# Selecting crystals that contain gallium by their shear modulus

We looked for a shear modulus of 135.2 GPa, within 1.0 GPa, among 14 crystals that contain gallium. One candidate at a time was calculated with PET-MAD-S 1.6 in UPET 0.3.1. Earlier calculations provide the volume per atom for every candidate. These values are given in the following table.

```
candidate     structure  volume per atom (Å³)
GaSb               Immm                  23.3
Ga4Sb2AsP            Pm                  24.9
AlGaSbP              Cm                  24.5
Ca4GaSb            R-3m                  33.7
AlGaSeO6        P-42_1m                   9.2
ScGaAsN            P3m1                  18.2
AlGaIn3As2P3         Cm                  24.5
Ga2In4As3P3          Cm                  25.1
NaLiGa2Te4        P-42c                  31.9
Al2Ga5InAs8          Cm                  23.5
GaIn2BiSb2         Imm2                  34.0
SrAl2GaSi         P-3m1                  23.3
Ga5InSb6           P3m1                  29.9
AlGa5As3P2N          Pm                  19.8
```

Earlier results for crystals that contain gallium show that those with a larger volume per atom mostly have a lower shear modulus. This trend guides the choice of candidates.

We started with AlGa5As3P2N, which gave 46.1 GPa.

Since the value was below the target, we chose a crystal with a smaller volume per atom. The choice was AlGaSeO6, at 9.2 Å³, which gave 134.9 GPa.

It is therefore the crystal that was looked for. The search required two runs.